We seek the shear strain between [0001] and [1-100] for which the mean nearest-neighbour distance of FeCoNi (P3m1) equals 2.4793 Å within 0.0009 Å. The calculations are done with PET-OMat-S using UPET. The set of possible settings was limited to 0, +1.2, +2.4 and +3.6 %.

We begin at +2.4 %. The result is 2.4886 Å. The result is above the target. With only one point, the direction is unknown. A run at +1.2 % gives 2.4968 Å. By a linear estimate, the target lies at roughly +3.8 %. The run is made at +3.6 %, the nearest available setting. It returns 2.4798 Å. The result falls within the tolerance. In total, the search took three runs.